Finding a target density of states near the Fermi level among crystals that contain tungsten

Among 12 crystals that contain tungsten, I searched for the one whose density of states near the Fermi level is 0.52 states/eV per atom, with a tolerance of 0.02 states/eV per atom. I calculated the density of states near the Fermi level for each candidate in turn using LDA in SIESTA. For the geometry of each crystal I used structures relaxed earlier with PBEsol.

Before calculating anything, I listed the known mean atomic mass of every candidate.

| candidate | structure | mean atomic mass (u) |
|---|---|---|
| WGe2 | I4/mmm | 109.7 |
| WMo2 | Fmmm | 125.2 |
| Ba2CuWO6 | Fm-3m | 61.8 |
| WSiO4 | Cmmm | 46.0 |
| W2Mo | CdI2 type | 154.5 |
| TaW | Cmm2 | 182.4 |
| NbWC | P3m1 | 96.3 |
| TaWSi4 | P4/mmm | 79.5 |
| HfWSi | P3m1 | 130.1 |
| TaNbW4 | F-43m | 168.2 |
| VW2CN2 | P3m1 | 76.4 |
| HfRuWN3 | I4mm | 84.2 |

My choice was guided by a trend in earlier results for crystals that contain tungsten: those with a higher mean atomic mass mostly also have a higher density of states near the Fermi level.

I started with TaW, which gave 0.71 states/eV per atom. Since the result was above the target, I moved to a lower mean atomic mass and tried W2Mo (154.5 u), which gave 0.51 states/eV per atom. That meets the target of 0.52 states/eV per atom within the tolerance, so this is the crystal I wanted, found after two runs.